**CoNiSi2 (Pmc2_1): the pressure needed for a wanted lattice parameter c**

I search for the pressure that brings the lattice parameter c of CoNiSi2 (Pmc2_1) to 5.232 Å ± 0.002 Å, calculating with PBE in VASP. Available settings: 0, 3, 6, 9 and 12 GPa. Calculations at other settings are not possible.

Starting at 6 GPa, I get 5.221 Å. So far the result is too low. Because pressure usually shortens the lattice parameters, the next run used 0 GPa. It gives 5.246 Å. From a straight line through the last two points, the target lies at roughly 3.4 GPa. I use 3 GPa and get 5.232 Å. The value is close enough to 5.232 Å, so I end the search after three runs.